I want the pressure at which the volume per atom of HfTiN2 (P4/mmm) reaches 10.53 Å³, within 0.01 Å³. I calculate it with SCAN in VASP. I have no settings other than 0, 2, 4 and 6 GPa to work with.

I begin with 4 GPa and get 10.39 Å³.

I need to correct a value that is too low. Given that pressure lowers the volume per atom, the setting to try is 0 GPa. It yields 10.53 Å³. That meets the target of 10.53 Å³, and I end the search.